Calculations with PET-OMAD-S in UPET are used to find the share of S replaced by P at which the lattice parameter a of NbCu3S4 (P-43m) is 5.4108 Å, within 0.0006 Å. Only the settings 0, 6.25, 12.5 and 25 % are accessible to the calculations.

At 0 %, the first calculation yields 5.4241 Å. The search began at an extreme of the available settings. The value obtained there was too high, which leaves only settings on one side. Of these, 6.25 % is taken next and gives 5.4239 Å. Since the last step moved towards the target without reaching it, the setting is advanced further, to 12.5 %, where the value is 5.4210 Å. The value moved towards the target but not far enough. Continuing in the same direction, the run at 25 % gives 5.4112 Å. This value meets the target of 5.4108 Å within the tolerance, and no further run is needed.